Searching over biaxial strain in the (001) plane for a target volume per atom in HfSnPb2O6 (P4/m)

I looked for the biaxial strain in the (001) plane at which HfSnPb2O6 (P4/m) has a volume per atom of 14.01 Å³, allowing 0.03 Å³ either way, and used SevenNet-0 in SevenNet for every run. Runs can be done at -2.25, -1.5, -0.75 and 0 % and at no other setting.

The search began at -0.75 %, with a result of 13.96 Å³. The current value is too low. Stretching a crystal usually gives it more volume, so I chose 0 % as the next setting. It gave 14.09 Å³. No setting met the tolerance. The target of 14.01 Å³ lies between the results for -0.75 % and 0 %, which are neighbouring settings, but neither result is close enough. The closer of the two is -0.75 %, at 13.96 Å³. A straight line between the two results reaches the target at about -0.46 %.